At which pressure does Pd (fcc) attain a lattice parameter a of 3.867 Å (tolerance 0.003 Å)? This is addressed with MEAM calculations performed in LAMMPS 22 Jul 2025. Calculations are available only at the following settings: 0, 2.5, 5 and 7.5 GPa.

At 0 GPa, the initial calculation yields 3.889 Å. The current value is too high. Since pressure usually shortens the lattice parameters, the next run uses 2.5 GPa and gives 3.873 Å. The last step moved toward the target but not far enough. The next run, at 5 GPa, gives 3.858 Å. No available setting reproduces 3.867 Å within the tolerance. The results for 2.5 GPa and 5 GPa, which are neighbours, lie on either side of it. Of the two, 2.5 GPa is closer, at 3.873 Å. A linear estimate between them gives about 3.5 GPa.